Let's find which thickness of a film with (100) faces brings the surface energy of InBi (P4/nmm) to 0.504 J/m², within 0.004 J/m². The calculations use PBEsol in GPAW. We can only run the calculation at a fixed set of settings, namely 4.9, 7.3, 9.8 and 12.2 Å.

At 7.3 Å, the first calculation comes out at 0.475 J/m². That's under the target, and a single run doesn't show the direction. So we try 4.9 Å, and that gives 0.402 J/m².

That moved us the wrong way, so we try 9.8 Å, on the other side, and get 0.494 J/m². Right direction, not far enough. So we continue to 12.2 Å and get 0.504 J/m². That meets the target of 0.504 J/m² within the tolerance. The search took four runs in total.